Here we have 10 crystals that contain magnesium. We want one whose formation energy is -0.62 eV/atom, give or take 0.09 eV/atom. The runs use r2SCAN+rVV10 in the unnamed code, one candidate at a time.

For each candidate we already know the mean atomic mass:

```
candidate    structure  mean atomic mass (u)
Mg2CdHg2Te5     C222_1                 120.0
MgTiO3             R3c                  24.0
MgHfN2        I4_1/amd                  57.7
MgCo2O4           Pmmn                  29.5
Mg2Zn4Se5S        P3m1                  61.4
MgZn2Te3          P3m1                  89.6
Mg4Zn3O7          C2/m                  29.0
Mg2ZnHgO4         Amm2                  47.3
MgZnO2            R-3m                  30.4
MgO          rock salt                  20.2
```

For crystals that contain magnesium, earlier results link mean atomic mass and formation energy. Where the mean atomic mass is higher, the formation energy is mostly higher too. This helps us pick candidates.

Our first choice is Mg2ZnHgO4. The calculated formation energy is -1.86 eV/atom.

Too low. We need a higher mean atomic mass, so we take MgZn2Te3 (89.6 u). It gives -0.68 eV/atom.

This is the crystal we want. It took two runs to find it.